Candidates are calculated one after another until one has a band gap of 2.019 eV, within 0.050 eV. The pool holds 10 crystals of space group Pnma. The method is GLLB-SC in GPAW. The structures used here come from an earlier relaxation with PBE+D3(BJ). The mean atomic mass of each candidate is already known. The table lists it.

```
candidate  mean atomic mass (u)
BiSeCl                      108
BiSCl                        92
SbSI                         94
Sb2S3                        68
SbSBr                        78
As2S3                        49
BiSI                        123
BiSBr                       107
BaI2                        130
Sb2Se3                       96
```

Among crystals of space group Pnma, a higher mean atomic mass mostly goes with a larger band gap. This rule comes from earlier results. It is used to pick the next candidate.

First, BiSBr is calculated. It gives 3.291 eV. The value is too high. The search moves to a lower mean atomic mass. For SbSBr, with 78 u, the result is 2.763 eV. This is above the target. The next candidate should have a lower mean atomic mass. The choice is Sb2S3 (68 u), which gives 2.045 eV. With this result the search is complete after three runs. This crystal is the answer.